Finding the share of In replaced by Al at which InAgSe2 (I-42d) reaches a target volume per atom

To find the share of In replaced by Al that gives InAgSe2 (I-42d) a volume per atom of 28.14 Å³ (within 0.20 Å³), I ran a series of PET-OMat-S calculations in UPET. The set of settings is fixed at 0, 25, 50, 75 and 100 %, and runs outside that set are not possible.

The first calculation is at 100 % and yields 25.28 Å³.

The first run used a setting at one end of the range, and its value came out too low. That leaves only the settings on one side, so the next run uses 75 %. It gives 26.17 Å³.

Fitting a straight line to the last two runs gives roughly 20 %. Taking the nearest available setting, 25 %, the result is 28.02 Å³.

This result is close enough to 28.14 Å³, and the search ends after three runs.